## Which of the crystals that contain tungsten has the phonon-limited resistivity at 300 K I want?

Here the task is to find, among 14 crystals that contain tungsten, a crystal whose phonon-limited resistivity at 300 K is 9.60 μΩ cm, with a tolerance of 0.70 μΩ cm. Each candidate is calculated separately with PBEsol, running the unnamed code. The table below lists the Drude plasma energy of every candidate, taken from earlier calculations.

| candidate | structure | Drude plasma energy (eV) |
|---|---|---|
| TiTaAlW | P4mm | 3.044 |
| Al5W | R32 | 4.306 |
| Ta2RuW | P4/mmm | 4.257 |
| Ta2W3 | R-3m | 6.197 |
| TiTaRuW | F-43m | 5.410 |
| TiWSi4 | F222 | 3.471 |
| TaW | P4/mmm | 7.013 |
| VW | Fd-3m | 7.399 |
| WMoC | I-4m2 | 4.748 |
| TaVW2 | P4/mmm | 7.818 |
| WGe | WC type | 3.603 |
| VW2 | I4/mmm | 7.005 |
| Nb3W | P4/mmm | 8.305 |
| NbWGe4 | P4/mmm | 3.918 |

For crystals that contain tungsten, I know from earlier results that the phonon-limited resistivity at 300 K mostly falls as the Drude plasma energy rises. Where I need a lower phonon-limited resistivity at 300 K, I pick a candidate whose Drude plasma energy is higher.

The first candidate is TiWSi4. It gives 23.40 μΩ cm. That is too high, so I turn to a crystal with a higher Drude plasma energy: TiTaRuW, at 5.410 eV. It gives 9.31 μΩ cm. This is near enough to 9.60 μΩ cm, and I take this crystal as the one sought.